Calculations with PBEsol in the unnamed plane-wave code determine at which pressure the change in volume per atom of KLaZr2Se6 (P4/mmm) reaches -2.300 %, to within 0.300 %. Calculations are available only at 1.5, 3, 4.5 and 6 GPa.

A first calculation at 3 GPa returns -4.172 %.

This is too low, and a single run does not show which way to go. A second run at 4.5 GPa gives -5.927 %.

Drawing a straight line through the last two points puts the target near 1.4 GPa. At 1.5 GPa, the nearest available setting, the value is -2.222 %.

The result lies close enough to -2.300 %, within the tolerance, and the search is complete.

The table gives every run from this text, in order of execution.

| pressure (GPa) | change in volume (%) |
|---|---|
| 3 | -4.172 |
| 4.5 | -5.927 |
| 1.5 | -2.222 |